## A search through crystals of space group P4/mmm that contain selenium for a wanted value of Grüneisen parameter

The task is to find, among 12 crystals of space group P4/mmm that contain selenium, one whose Grüneisen parameter is 1.59 to within 0.03. Each candidate is calculated in turn with PBEsol in Quantum ESPRESSO.

For each candidate, the bulk modulus is available from earlier calculations, as listed here.

```
candidate	bulk modulus (GPa)
Li4SeS	38
Sc2SeS	100
LaYSe2	82
CaPbSe2	54
La2SeS	84
Mg2SeS	71
K4TeSe	16
K4SeS	19
Y2SeS	95
Ba2SeS	43
Ca2TeSe	45
Sr2TeSe	40
```

Earlier calculations on crystals of space group P4/mmm that contain selenium show that the Grüneisen parameter mostly increases with the bulk modulus. This rule, which we apply only to crystals of space group P4/mmm that contain selenium, guides the choice. The first candidate is La2SeS, and its Grüneisen parameter comes out as 1.70. This is too high, so we turn to a crystal with a lower bulk modulus: Mg2SeS, with 71 GPa. It gives 1.76. The result for Mg2SeS moved away from the target, against the rule of thumb. So the bulk modulus is not all that counts, and we continue. Since the value is too high, we look for a lower bulk modulus. CaPbSe2, at 54 GPa, gives 1.77. Here the guide fails, since CaPbSe2 moved away from the target. The bulk modulus is only part of the story, so we keep searching. Since the value is too high, we look for a lower bulk modulus. Li4SeS, at 38 GPa, gives 1.22. Drawing a straight line through the last two points, we expect the target near a bulk modulus of 49 GPa. The closest remaining candidate is Ca2TeSe, at 45 GPa, which yields 1.60. Since this crystal meets the target, the search is finished after five runs.